The biaxial strain in the (0001) plane at which the in-plane stress of LiBiO3 (R-3c) reaches -2.101 GPa within 0.400 GPa is sought. It is determined by PBE calculations with VASP. Only -2, -1, +1 and +2 % are supported as settings for new runs.

At -2 %, a value of -4.234 GPa is obtained.

It is known that more stretching needs more tensile stress. With the current value too low, -1 % was therefore chosen next, and -2.034 GPa was obtained. The search ends at -1 %, where -2.034 GPa is obtained, meeting the target of -2.101 GPa after two runs.